The search covers 9 crystals that contain oxygen and seeks a mean nearest-neighbour distance of 2.106 Å, within 0.007 Å. Each step is one PBEsol calculation in GPAW. The table lists the known mean atomic mass of each candidate.

| candidate | mean atomic mass (u) |
|---|---|
| Na3SeO4F (I4/mcm) | 25.66 |
| GeSnO4 (P-42_1m) | 42.56 |
| HfSi4GeO12 (C2) | 30.86 |
| GeSnO4 (P2_1/c) | 42.56 |
| RuO2 (rutile) | 44.36 |
| BaTi2PbO6 (Pmc2_1) | 53.63 |
| Cd2Hg2SO3 (P4/mmm) | 88.26 |
| ZrSnO4 (I4_1/a) | 45.66 |
| FePb2BiO6 (P4/mmm) | 77.52 |

Guide: among crystals that contain oxygen, earlier results link a higher mean atomic mass with a larger mean nearest-neighbour distance in most cases.

1. GeSnO4 (P2_1/c) is calculated first and gives 1.925 Å.
2. Since the value is too low, the next candidate has a higher mean atomic mass: BaTi2PbO6, with 53.63 u. Result: 2.033 Å.
3. To raise the result, the next crystal has a higher mean atomic mass: FePb2BiO6, 77.52 u, giving 2.111 Å.

The search is over: this is the crystal sought. Total: three runs.